## Screening crystals of space group I-4 by Debye temperature

We ask which of 11 crystals of space group I-4 has a Debye temperature of 204 K, within 7 K. We compute the Debye temperature for one candidate at a time with PET-MAD-S 1.6 in UPET 0.3.1.

For guidance, the known mean atomic mass of each candidate appears below.

```
candidate   mean atomic mass (u)
Li2AlInSe4                    59
LiAl2AgTe4                    85
Si4PbC5                       38
MgCu4S5                       44
LiAl2AgS4                     37
BeCuSn2As4                    76
LiAl2AgSe4                    61
LiZnPTe4                      88
Al2CuAgS4                     44
Tl2CuAgTe4                   136
BeCdSn2P4                     60
```

Among crystals of space group I-4, those with a higher mean atomic mass mostly have a lower Debye temperature, according to earlier results. The search uses this trend.

We compute Si4PbC5 first and obtain 757 K. The value lies above the target, so we move to a higher mean atomic mass. Tl2CuAgTe4 has 136 u and gives 148 K. The result undershoots. A lower mean atomic mass should help, so we take LiZnPTe4 (88 u). It returns 163 K. Since the value is below the target, we try LiAl2AgTe4, with a lower mean atomic mass of 85 u. This gives 199 K. The search is complete after four runs, as this crystal meets the target within the tolerance.